Among 8 crystals of the Cu3Au type, I looked for one with an elastic constant C11 of 172.06 GPa to within 7.00 GPa, running PW91 in GPAW 26.7.0 on one candidate after the other. For each candidate, the volume per atom from earlier calculations is as follows.

| candidate | volume per atom (Å³) |
|---|---|
| Al3Rh | 14.630 |
| PtMo3 | 15.592 |
| LiAl3 | 16.439 |
| YPb3 | 29.112 |
| LuAl3 | 18.426 |
| YPt3 | 17.519 |
| NiMo3 | 14.492 |
| ScAl3 | 17.334 |

The choice follows a trend seen in earlier results for crystals of the Cu3Au type: those with a larger volume per atom mostly have a lower elastic constant C11.

First up is PtMo3. Its elastic constant C11 comes out at 345.94 GPa.

Too high. The next candidate is YPb3, whose volume per atom is larger at 29.112 Å³, and it gives 54.59 GPa.

To bring the value up, the next candidate has a smaller volume per atom: LuAl3 (18.426 Å³). The result is 158.99 GPa.

The straight line through the two most recent results crosses the target at a volume per atom of about 17.088 Å³. ScAl3, at 17.334 Å³, is the closest candidate left and gives 172.63 GPa.

That is within the tolerance, so this crystal is the one being looked for.